Search among crystals of space group Cmmm for a given Debye temperature

Task: among 9 crystals of space group Cmmm, find one with a Debye temperature of 371 K ± 20 K. Candidates are calculated one by one with MACE-MPA-0 in MACE 0.3.16.

The mean nearest-neighbour distance of each candidate, taken from earlier calculations, is listed below.

| candidate | mean nearest-neighbour distance (Å) |
|---|---|
| HfTaNb2C4 | 2.2510 |
| MgAs2O6 | 1.8361 |
| SnPb3S4 | 2.9743 |
| NbMo | 2.7708 |
| MgSb2O6 | 1.9765 |
| Ca8Bi4SO | 2.7576 |
| SiGeSn2O8 | 1.8802 |
| NaLiTa2Se6 | 2.6438 |
| MgBi2O6 | 2.1186 |

For crystals of space group Cmmm, a larger mean nearest-neighbour distance has mostly been found together with a lower Debye temperature in earlier results. The next candidate was selected on this basis.

The first candidate is HfTaNb2C4. Its Debye temperature comes out as 640 K. The value exceeds the target. A larger mean nearest-neighbour distance is chosen, that of NbMo (2.7708 Å), giving 373 K. With this result the search ends, since this crystal is the one being looked for.